Pressure needed for a chosen density in Ca (fcc)

The aim here is to find the pressure at which Ca (fcc) has a density of 1.66 g/cm³, give or take 0.01 g/cm³. Each run uses PBEsol in the unnamed code. The available settings are limited to 0, 0.7, 1.5 and 5 GPa.

Run one is at 5 GPa and comes out at 2.01 g/cm³.

0.7 GPa comes next, because the value is too high and pressure raises the density. This run gives 1.70 g/cm³.

By a linear estimate from the last two points, the target sits at about 0.15 GPa. The run at 0 GPa, the closest available, gives 1.64 g/cm³.

Between 0 GPa and 0.7 GPa, two adjacent settings, the result passes 1.66 g/cm³, yet neither one lands within tolerance. The nearest is 0 GPa, giving 1.64 g/cm³. A linear estimate places the crossing near 0.23 GPa.

The table below lists every run described above, in the order in which it was made.

| pressure (GPa) | density (g/cm³) |
|---|---|
| 5 | 2.01 |
| 0.7 | 1.70 |
| 0 | 1.64 |